The study seeks the strain along [001] under uniaxial stress at which Zr2HfTiSi4 (Pm) has a mean nearest-neighbour distance of 2.5584 Å, within 0.0010 Å. We run PBE in VASP 6.6.1 to find it. Runs are available at -2, -1, 0, +1 and +2 % and at no other setting.

At −1 %, the first calculation yields 2.5660 Å.

The value so far is too high. Since stretching a crystal usually moves its atoms apart, the search moves to −2 %, which gives 2.5584 Å.

This is within the tolerance, so the search ends.